Suppose we want a crystal with a net spin moment per atom of 2.13 μB, give or take 0.03 μB, among 10 crystals of space group F-43m. We calculate the net spin moment per atom of the candidates one by one with PBEsol, using the unnamed code.

The following table gives, for each candidate, the mean nearest-neighbour distance found in earlier calculations.

| candidate | mean nearest-neighbour distance (Å) |
|---|---|
| Fe2CoPb | 2.600 |
| LaTbFe4 | 2.674 |
| Fe2PtSn | 2.665 |
| LaTbCo4 | 2.628 |
| Fe2CoSn | 2.550 |
| Fe2CoGe | 2.439 |
| Fe2CoSi | 2.396 |
| Fe2RuSn | 2.620 |
| KEuHfMoO6 | 2.135 |
| EuHfAgWO6 | 2.127 |

For crystals of space group F-43m, earlier results show that the mean nearest-neighbour distance and the net spin moment per atom mostly rise together, so that a larger mean nearest-neighbour distance goes with a larger net spin moment per atom. We used this trend to pick the next candidate.

The first candidate is Fe2CoGe, and its net spin moment per atom comes out as 1.25 μB. That lies below the target, so we move to LaTbFe4, which has a larger mean nearest-neighbour distance of 2.674 Å. The calculation gives 2.14 μB. That matches the target of 2.13 μB, and so this crystal is the one sought. The search took two runs in total.